## Finding the share of Cd replaced by Zn that gives CdCN2 (R-3m) a chosen lattice parameter c

Which share of Cd replaced by Zn gives CdCN2 (R-3m) a lattice parameter c of 14.14 Å, within 0.03 Å? To find out, we calculate the lattice parameter c with PET-OMat-S in UPET at several settings. The choice is restricted to 0, 33.3, 66.7 and 100 %, since these are the only settings at which a run can be made.

Starting at 66.7 %, we find 14.28 Å.

Too high, then. One point says nothing about direction, so we add a run at 100 % and obtain 14.13 Å.

This result lies within the tolerance, which completes the search.